Adjusting strain along [0001] under uniaxial stress to set the density of ZrTaC2 (R-3m)

The question was at which strain along [0001] under uniaxial stress the density of ZrTaC2 (R-3m) reached 10.397 g/cm³, within 0.010 g/cm³. It was answered with PBEsol calculations in VASP 6.6.1. Runs were available for -2, -1, 0, +1 and +2 %, and only for these.

The run at 0 % came first and yielded 10.452 g/cm³. The result up to this point was too high, and stretching a crystal usually lowers its density. The search accordingly moved to +1 %, where the value was 10.399 g/cm³. The result lay within the tolerance of the target, so no further runs were made.